**Locating a target formation energy among crystals of space group Cm**

Among 14 crystals of space group Cm, the search is for one with a formation energy of -2.224 eV/atom within 0.100 eV/atom, using PBE calculations in VASP 6.6.1, one candidate at a time. The following table gives the mean atomic mass of each candidate, which is already known.

| candidate | mean atomic mass (u) |
|---|---|
| Mg4CdO5 | 29 |
| Ga4TeSe2S | 75 |
| Mg3In2SiO8 | 33 |
| Co5Ru3Si8 | 51 |
| Y2ScInN4 | 49 |
| Y2ScNbO7 | 39 |
| Al2GaIn3N6 | 46 |
| Si3Ge4Sn3 | 73 |
| MgZn4O5 | 37 |
| ZrHfTiPb3O9 | 72 |
| MnZnSeS | 58 |
| Si3GeSn2 | 66 |
| In3B3As2P4 | 54 |
| Si2Ge2SN4O | 31 |

The choice draws on earlier results for crystals of space group Cm: those with a higher mean atomic mass mostly show a higher formation energy. The search opens with MnZnSeS, which gives -0.648 eV/atom. The value lies above the target, so the search turns to a lower mean atomic mass and takes MgZn4O5, at 37 u. This gives -1.676 eV/atom. Too high. Next comes Si2Ge2SN4O, whose mean atomic mass is lower, at 31 u, and its result is -0.832 eV/atom. Against the rule of thumb, Si2Ge2SN4O takes the result further from the target. The mean atomic mass alone does not decide, and the search goes on. With the result too high, Mg4CdO5 is chosen for its lower mean atomic mass of 29 u. It yields -2.299 eV/atom. The target of -2.224 eV/atom is met by Mg4CdO5, at -2.299 eV/atom, after four runs.